At which biaxial strain in the (001) plane does the band gap of Ba2YNbO6 (Fm-3m) reach 3.470 eV, within 0.005 eV? We answer this with r2SCAN calculations in VASP 6.6.1. Runs can be performed at -0.75, 0, +0.75 and +1.5 %, but not at any intermediate setting.

The first calculation, at 0 %, yields 3.523 eV. The value is above the target. A second run at +0.75 % is needed to find the direction, and gives 3.467 eV. That result meets the target of 3.470 eV within the tolerance, and we stop after two runs. Between the calculated points, a value of exactly 3.470 eV corresponds to about +0.710 %.